# Searching crystals of four elements for a target maximum zone-centre phonon frequency without LO shift

This page follows a search among 8 crystals of four elements for a maximum zone-centre phonon frequency without LO shift of 319.3 cm⁻¹, within 20.0 cm⁻¹. Each candidate gets its own PET-MAD-S 1.6+D3(BJ) calculation in UPET 0.3.1. Previous calculations supply the bulk modulus for all candidates. We list them here.

```
candidate           bulk modulus (GPa)
Al4GaAsP4 (R3m)                   79.4
Sb2SeSI2 (P2_1/m)                 20.2
CdAg2SiTe4 (I-42m)                47.2
AlGa2InSe4 (P3m1)                 34.0
W3MoTe4Se4 (Pmm2)                 35.8
GaAgTeS (R3m)                     48.2
AlB2PN2 (Cm)                      84.2
YSc2Al2N5 (R-3m)                 208.3
```

For crystals of four elements, earlier results link a higher bulk modulus to a higher maximum zone-centre phonon frequency without LO shift in most cases, and we pick candidates accordingly. The first candidate is Al4GaAsP4, and its maximum zone-centre phonon frequency without LO shift comes out as 484.3 cm⁻¹. Too high, so we pick GaAgTeS, with a lower bulk modulus of 48.2 GPa, and get 388.9 cm⁻¹. From the last two points, a straight line gave about 25.4 GPa for the bulk modulus at the target. Sb2SeSI2, with 20.2 GPa, was nearest among those left and gave 316.0 cm⁻¹. This crystal meets the target of 319.3 cm⁻¹, so the search ends after three runs.